This entry tracks a search for the pressure that brings the lattice parameter b of NbWSi3Ge (Cm) to 3.2553 Å, within 0.0020 Å, using PBEsol calculations in CP2K. Calculations are available only at the following settings: 0, 2, 4 and 8 GPa.

A first calculation at 0 GPa yields 3.2672 Å. The value so far is too high. Since pressure usually shortens the lattice parameters, the next setting to try is 2 GPa, which gives 3.2556 Å. That meets the target within the tolerance, which ends the search after two runs.